SnPbSeS (single layer): finding the right biaxial strain in its plane for a target band gap

This search looks for the biaxial strain in its plane that brings the band gap of SnPbSeS (single layer) to 1.189 eV (tolerance 0.008 eV). Calculations use LDA in GPAW with local orbitals. The available settings are limited to -1.5, -0.75, 0, +0.75 and +1.5 %, and the answer must be sought among these.

First run at −1.5 %: 1.139 eV. First run was at the edge of the available settings, and the value fell short. That leaves only settings on one side to try. Running 0 % next: 1.188 eV. That matches 1.189 eV within the tolerance. Search finished.